Among 10 crystals that contain zirconium, we look for one with a formation energy of -3.38 eV/atom, within 0.10 eV/atom. The formation energy is calculated with HSE06 in the unnamed code for one candidate after another. Each candidate's mean atomic mass is already available. The table below collects these values.

| candidate | mean atomic mass (u) |
|---|---|
| Zr4Si3Ge5 (Cm) | 68 |
| Zr4CN2 (I4/mmm) | 58 |
| ZrTiW2N2 (Amm2) | 89 |
| ZrCu2 (Cmcm) | 73 |
| ZrNiGe2 (P4/nmm) | 74 |
| MgZr2O5 (Cmcm) | 36 |
| ZrNbW2N2 (Amm2) | 97 |
| ZrPb2 (Cmcm) | 169 |
| Zr4Ti4Ag3Au (I4mm) | 90 |
| Ba2ZrSnO6 (P4/mmm) | 58 |

Among crystals that contain zirconium, a higher mean atomic mass has mostly gone together with a higher formation energy in earlier results, and this guides our choice.

1. Our first candidate, ZrNiGe2, has a formation energy of -0.62 eV/atom.
2. The value lies above the target. Moving to a lower mean atomic mass, we calculate MgZr2O5, whose mean atomic mass is 36 u, and get -3.37 eV/atom.

This is the crystal we were looking for, and the search ends here after two runs.